This section seeks the strain along [100] under uniaxial stress that brings the mean nearest-neighbour distance of ThGeO4 (I4_1/amd) to 1.841 Å, within 0.001 Å. The calculations are done with r2SCAN in the unnamed code. Within this work, runs are possible at -3, -2, -1 and 0 % and at no other settings.

A first run is made at −1 % and gives 1.852 Å. It is known that stretching a crystal usually moves its atoms apart. With the present value too high, the next run therefore uses −2 %, which yields 1.846 Å.

A straight line through the last two runs reaches the target at about −2.8 %. The nearest available setting is −3 %, and it gives 1.841 Å. The tolerance is satisfied at this point, which concludes the search.